My aim was to find a crystal among 12 crystals with the rutile structure with an electronic permittivity of 2.283, allowing a deviation of 0.100. Each candidate was calculated separately with PBEsol in VASP 6.6.1.

The table below lists the band gap of each candidate, taken from earlier calculations.

```
candidate  band gap (eV)
PbBr2              2.379
CaCl2              5.261
ThO2               4.105
MgBr2              3.104
PbF2               3.610
MgC2               2.321
CeO2               2.093
MgH2               3.484
ZrO2               3.572
SrCl2              5.238
BeF2               8.901
CaBr2              4.354
```

I chose the next candidate based on earlier results for crystals with the rutile structure, where a larger band gap usually comes with a lower electronic permittivity.

For ThO2, the first candidate, I got an electronic permittivity of 4.336.

The value was too high. I therefore picked BeF2, with a larger band gap of 8.901 eV, and got 2.329.

The calculation for BeF2 gave 2.329, which is close enough to 2.283. In total I needed two runs.